This section determines the strain along [111] under uniaxial stress at which TiN (rock salt) has a c-axis phonon-limited resistivity at 300 K of 15.6 μΩ cm, within 0.1 μΩ cm, using PBEsol in the unnamed plane-wave code. Runs are restricted to -2, -1, +1 and +2 %, and no intermediate settings can be computed.

The first run, at +1 %, gives 14.9 μΩ cm. The result falls short of the target. To find which way to move, a second run is made at +2 %, with 15.6 μΩ cm. Since the result falls within the tolerance of the target, the search ends.